Adjustment of strain along [001] under uniaxial stress to obtain a given minimum direct gap in Mg2AsP7 (P1)

This section determines the strain along [001] under uniaxial stress at which the minimum direct gap of Mg2AsP7 (P1) reaches 0.62 eV, within 0.01 eV. The question is answered by calculations with PBEsol in GPAW 26.7.0 with local orbitals. The calculations rest on crystal structures obtained beforehand by relaxation with HSE06. For this purpose, computations are limited to the values -3, -2, -1 and 0 %.

At −2 %, the first run produces a value of 0.54 eV.

This value is too low, and a single run does not indicate in which direction to proceed. A second run is therefore made at −3 %, giving 0.50 eV.

The last two runs, joined by a straight line, indicate the target at roughly 0.0 %. The closest setting that can be used is 0 %, where the result is 0.62 eV.

This value lies within the tolerance, and the search concludes.

The runs described above are listed in the following table in the order in which they were carried out.

\begin{tabular}{lr}
\hline
strain (\%) & minimum direct gap (eV) \\
\hline
-2 & 0.54 \\
-3 & 0.50 \\
0 & 0.62 \\
\hline
\end{tabular}